### A wanted lattice parameter a for ZrHfTi2Si4 (Pmmm), reached by changing the pressure

This search looks for the pressure that gives ZrHfTi2Si4 (Pmmm) a lattice parameter a of 3.6587 Å, within 0.0050 Å. All runs use r2SCAN in VASP 6.6.1. The available settings are 0, 5, 10 and 20 GPa. No others can be run.

The first run is at 0 GPa. It gives 3.7575 Å.

Current value: too high. Since pressure usually shortens the lattice parameters, the search moves toward 5 GPa. The run at 5 GPa gives 3.7278 Å.

Drawing a straight line through the two latest runs points to about 16.6 GPa. So the next run is at 20 GPa, which gives 3.6553 Å.

This is close enough. The search is complete after three runs.